Candidates are drawn from 12 crystals of four elements, and for each in turn the volume per atom is calculated with PBEsol in VASP 6.6.1. The aim is a value of 32.1 Å³, within 0.6 Å³.

For all candidates the mean atomic mass is available in advance:

```
candidate,mean atomic mass (u)
Ge4TeSe2S (Cm),76.0
CsRbZrF6 (P-3m1),47.1
ScAl3Ga4N8 (Pm),32.3
TiGeSn2O8 (R3m),40.5
K2TaPO6 (Fm-3m),38.6
AlBSbP (R3m),47.6
Sr3Mn2Br2O5 (I4/mmm),51.0
ZnHg3Se2S2 (P3m1),111.2
Zr2Ti2CN3 (R3m),41.5
Ti4FeCoO8 (F-43m),31.0
Ga3In2TlSb6 (Pmm2),114.5
AlIn2P2N (P3m1),55.4
```

For crystals of four elements, earlier calculations indicate that the volume per atom is mostly larger where the mean atomic mass is higher. The selection of candidates follows this trend. CsRbZrF6 is taken first. Its volume per atom is 18.3 Å³. The result falls short of the target. The next candidate is therefore ZnHg3Se2S2, whose mean atomic mass is higher at 111.2 u, and it yields 25.6 Å³. With the result below the target, Ga3In2TlSb6 follows, having a mean atomic mass of 114.5 u, which is higher. Its result is 31.8 Å³. With the target of 32.1 Å³ met within the tolerance, the search ends here, after three runs, with this crystal.